# The minimum direct gap of crystals of space group Cm and the search for a target value

The aim was to find, among 16 crystals of space group Cm, a crystal with a minimum direct gap of 2.723 eV within 0.100 eV. Calculations used LDA in GPAW 26.7.0, one candidate after another. All structures were first relaxed with r2SCAN. The known mean atomic mass of every candidate is listed below.

```
candidate    mean atomic mass (u)
Al3Ga2P5                       38
Hf2GeSnO8                      56
ZnCd5SeS5                      72
GaAlAs2                        62
Ga4InP5                        55
AlGa2P3                        43
Ta2O5                          63
Mg2SiGeO6                      25
GaAlSb2                        85
Ga4As3F3                       56
Ge2Sb2Te3S2                    93
HfAlGaMoO8                     42
Zn2Cd3HgS6                     72
AlGa2B3N6                      24
Y2SiGeO7                       36
Al3GaO6                        25
```

The choice of candidates followed a trend from earlier results for crystals of space group Cm. In these, the minimum direct gap mostly falls as the mean atomic mass rises.

The first candidate is Ge2Sb2Te3S2. Its minimum direct gap is 0.287 eV.

The value is too low. The next candidate, Hf2GeSnO8, has a lower mean atomic mass of 56 u and gives 2.743 eV.

Its value matches 2.723 eV within the tolerance, so this crystal is the one we looked for.